### Matching a set Debye temperature within a group of crystals of space group P4/mmm that contain oxygen

Which of 10 crystals of space group P4/mmm that contain oxygen has a Debye temperature of 546 K, within 6 K? We calculate the Debye temperature for one candidate at a time. Each run uses CHGNet 0.3.0 in the chgnet package.

The mean atomic mass is already known for each candidate. The table lists it.

| candidate | mean atomic mass (u) |
|---|---|
| KLaSn2O6 | 51.14 |
| Ba2VNiO6 | 48.03 |
| Ca2TiGeO6 | 29.66 |
| Ba2BiSbO6 | 70.14 |
| Sr2HfMnO6 | 50.47 |
| Sr3HfNb2O9 | 51.41 |
| MnCuO2 | 37.62 |
| Sr2ZrMnO6 | 41.74 |
| Sr2TiMnO6 | 37.40 |
| BaSrHf2O6 | 67.79 |

Earlier results for crystals of space group P4/mmm that contain oxygen show a trend. Those with a higher mean atomic mass mostly have a lower Debye temperature. We use this to choose the next candidate. The first candidate is KLaSn2O6. Its Debye temperature comes out as 447 K. This is too low. So we pick a crystal with a lower mean atomic mass: MnCuO2, with 37.62 u. It gives 384 K. MnCuO2 did not behave as the rule of thumb predicts. Its result moved away from the target. The mean atomic mass is only a rough guide. We go on. We are below the target. Next is Ca2TiGeO6, with a lower mean atomic mass of 29.66 u. Its result is 697 K. A straight line through the last two results puts the target at a mean atomic mass of about 33.50 u. Of the remaining candidates, Sr2TiMnO6 comes nearest, with 37.40 u. It gives 543 K. This crystal meets the tolerance. The search ends after four runs.